Worked exercise: searching crystals that contain indium for a given maximum zone-centre phonon frequency without LO shift

Our target is a maximum zone-centre phonon frequency without LO shift of 462 cm⁻¹, with a tolerance of 20 cm⁻¹. The candidates are 8 crystals that contain indium. We compute their maximum zone-centre phonon frequencies without LO shift one by one with PBEsol in SIESTA. Earlier calculations give the volume per atom of each candidate. The table below lists these values.

| candidate | volume per atom (Å³) |
|---|---|
| GaInO3 (R3c) | 11.2 |
| InAgO (C2/c) | 19.3 |
| LiInF2 (P4/mmm) | 16.3 |
| InBi (wurtzite) | 38.5 |
| InCuO2 (P6_3/mmc) | 13.8 |
| In2Rh (antifluorite) | 21.0 |
| In2CO (P-6m2) | 15.7 |
| ScInSn (half-Heusler) | 26.7 |

We can use a trend found in earlier results for crystals that contain indium. In these crystals, the maximum zone-centre phonon frequency without LO shift is mostly lower where the volume per atom is larger. That guides our choice. The first candidate is InCuO2. Its maximum zone-centre phonon frequency without LO shift comes out as 704 cm⁻¹. We are above the target. We therefore move to a larger volume per atom. The candidate In2Rh has 21.0 Å³ and gives 168 cm⁻¹. A straight line through the last two results puts the target at a volume per atom of about 17.1 Å³. Of the remaining crystals, LiInF2 comes nearest, with 16.3 Å³. It gives 181 cm⁻¹. Too low. Next comes In2CO, with a smaller volume per atom of 15.7 Å³. It yields 456 cm⁻¹. The tolerance is met. We have found the crystal after four runs.